The biaxial strain in the (100) plane is sought at which the band gap of Ga3AlN4 (Cm) comes to 2.22 eV, to within 0.02 eV. Runs use PBE with VASP. The entries for this crystal cover 0, +1, +2 and +3 % and no other settings.

First run: +3 %, giving 1.82 eV. Because the first run, at the end of the range, gave too low a value, all remaining candidates lie on one side. The next is +1 %, with a result of 2.11 eV. By linear estimate from the last two runs, the target lies near +0.2 %. The run at 0 %, the closest setting available, gives 2.23 eV. This is within the tolerance of the target, and the search ends after three runs.